# A crystal with a target volume per atom from a set of crystals that contain lead

Among 10 crystals that contain lead, we search for one with a volume per atom of 16.5 Å³, within 0.6 Å³. Candidates are calculated one at a time with PBEsol+D3(BJ) in VASP. Known values of the mean atomic mass for the candidates:

| candidate | mean atomic mass (u) |
|---|---|
| PbO2 (fluorite) | 80 |
| CsPbBr3 (cubic perovskite) | 116 |
| BaPb3 (Cu3Au type) | 190 |
| PbF2 (fluorite) | 82 |
| PbO2 (rutile) | 80 |
| PbSb (rock salt) | 164 |
| PbS (R3m) | 120 |
| PbSe (rock salt) | 143 |
| PbS (WC type) | 120 |
| PbTe (CsCl type) | 167 |

The choice is guided by earlier results for crystals that contain lead: where the mean atomic mass is higher, the volume per atom is mostly larger as well.

BaPb3 comes first and gives 30.1 Å³. The result is too high. Next is PbS (R3m), whose mean atomic mass is lower (120 u), giving 24.8 Å³. The value is above the target. A candidate with a lower mean atomic mass, PbO2 (fluorite) at 80 u, gives 12.4 Å³. A straight line through the last two points meets the target at a mean atomic mass of about 93 u, so PbF2 (82 u) is next. It gives 16.7 Å³. This is within tolerance of the target, 16.5 Å³, so this crystal is the one sought. The search took four runs.